Looking through crystals with the rock-salt structure that contain nitrogen for a given density

The question is which of 10 crystals with the rock-salt structure that contain nitrogen has a density of 11.548 g/cm³, within 0.200 g/cm³. The density is calculated for one candidate at a time with LAK in VASP. The mean atomic mass of each candidate is already known and is listed below.

\begin{tabular}{lr}
\hline
candidate & mean atomic mass (u) \\
\hline
LuN & 94 \\
VN & 32 \\
GaN & 42 \\
NbN & 53 \\
GdN & 86 \\
ScN & 29 \\
YN & 51 \\
TiN & 31 \\
ZrN & 53 \\
AlN & 20 \\
\hline
\end{tabular}

The choice is guided by earlier results for crystals with the rock-salt structure that contain nitrogen. In these, crystals with a higher mean atomic mass mostly also have a higher density.

First candidate: VN, with a density of 6.063 g/cm³. That is too low, so the next candidate should have a higher mean atomic mass: LuN, with 94 u. It gives 11.622 g/cm³. So this is the crystal that fits the target of 11.548 g/cm³. The search ends after two runs.